Target: shear modulus of 30.8 GPa ± 4.0 GPa among 11 crystals of three elements. Candidates are calculated one by one with SevenNet-0+D3(BJ) in SevenNet 0.13.0. The candidates and their mean nearest-neighbour distances, as found in earlier calculations, are as follows.

```
candidate,structure,mean nearest-neighbour distance (Å)
TiNiSn,half-Heusler,2.5429
Cd2HgF6,C2/m,2.3565
TiSiO4,I4_1md,1.7931
MgCdSe2,R3m,2.5871
Bi3SbSe6,R3m,2.8838
ZnSn7O8,Cm,2.1710
NaGaO2,Pna2_1,1.9639
Si6SnC7,R3m,1.8997
Sc2I3Br3,R3,2.7343
TaGaO4,C2/m,1.9014
Bi3As5O12,P1,1.8534
```

Earlier results for crystals of three elements show that those with a larger mean nearest-neighbour distance mostly have a lower shear modulus. This guides the choice of the next candidate.

Run 1, ZnSn7O8: 15.3 GPa. Too low. NaGaO2, whose mean nearest-neighbour distance is 1.9639 Å, is smaller in mean nearest-neighbour distance and gives 29.8 GPa. This crystal matches the target within the tolerance, which ends the search after two runs.